# HfTiCN (P4/mmm): the volume per atom as a function of the strain along [001] under uniaxial stress

This search looks for the strain along [001] under uniaxial stress at which the volume per atom of HfTiCN (P4/mmm) equals 10.730 Å³, with a tolerance of 0.010 Å³. The calculations are done with PET-OMAD-S in UPET. Calculations are available only at -1.6, -0.8, 0, +0.8 and +1.6 %.

The search begins at 0 %, which gives 10.844 Å³. So far the result is too high. It is known that stretching a crystal usually gives it more volume. The search therefore moves to −1.6 %, which gives 10.726 Å³. This meets the tolerance. The search is complete.